We look for a crystal among 8 crystals of two elements with a volume per atom of 22.3 Å³. A deviation of up to 0.7 Å³ is accepted. Each candidate is calculated separately with VASP at the PBE level. Each candidate comes with a known mean atomic mass, shown here.

```json
[
  {"candidate": "GaSb5 (P6/mmm)", "mean atomic mass (u)": 113.1},
  {"candidate": "Ta2Sn3 (P4/mbm)", "mean atomic mass (u)": 143.6},
  {"candidate": "Se3S2 (P6/mmm)", "mean atomic mass (u)": 60.2},
  {"candidate": "MgH2 (Pm)", "mean atomic mass (u)": 8.8},
  {"candidate": "Eu2O3 (P-3m1)", "mean atomic mass (u)": 70.4},
  {"candidate": "Sc2Mo (antifluorite)", "mean atomic mass (u)": 62.0},
  {"candidate": "CuRu2 (P6/mmm)", "mean atomic mass (u)": 88.6},
  {"candidate": "Pr4Hg (Im-3m)", "mean atomic mass (u)": 152.8}
]
```

Among crystals of two elements, a higher mean atomic mass mostly goes with a larger volume per atom. This comes from earlier results. It helps us pick the next candidate.

The first candidate is MgH2. Its volume per atom comes out as 12.2 Å³.

The value falls short. Sc2Mo has a higher mean atomic mass, namely 62.0 u. We calculate it and get 22.8 Å³.

This crystal meets the target of 22.3 Å³ within the tolerance. We stop here, after two runs.